At which biaxial strain in the (001) plane does the in-plane stress of Ba2NbFeO6 (P4/mmm) come to 3.714 GPa, within 0.800 GPa? This is determined here by calculations with CHGNet 0.3.0, carried out in the chgnet package. Only the settings -3, -1.5, +1.5 and +3 % were available for the runs.

At -3 %, the first calculation gives a value of -9.356 GPa.

At this point the result is too low. It is known that more stretching needs more tensile stress. This points the search toward -1.5 %, where the value is -4.131 GPa.

According to a straight line through the previous two runs, the target lies at about +0.8 %. At +1.5 %, the setting closest to this, the calculation gives 3.628 GPa.

This is within the tolerance of the target, so the search ends here.